# Finding the right pressure for the mean nearest-neighbour distance of Ru2SnPbO6 (P4/mmm)

This search looks for the pressure that gives Ru2SnPbO6 (P4/mmm) a mean nearest-neighbour distance of 2.1055 Å, within 0.0010 Å. Each run is a calculation with PBEsol in SIESTA. Runs were possible at a fixed set of values, namely 0, 2, 4 and 8 GPa.

The search begins at 0 GPa, which gives 2.1184 Å. So far the value is too high. Physics tells us that pressure usually brings the atoms closer together. That points the search toward 2 GPa. The run there gives 2.1114 Å. A linear estimate from the last two runs puts the target near 3.7 GPa. We run at 4 GPa, the nearest setting. The result is 2.1052 Å. It lies within the tolerance of the target. No further run is needed.

For reference, the following table collects each run from the text in its original order.

```json
[
  {"pressure (GPa)": 0, "mean nearest-neighbour distance (Å)": 2.1184},
  {"pressure (GPa)": 2, "mean nearest-neighbour distance (Å)": 2.1114},
  {"pressure (GPa)": 4, "mean nearest-neighbour distance (Å)": 2.1052}
]
```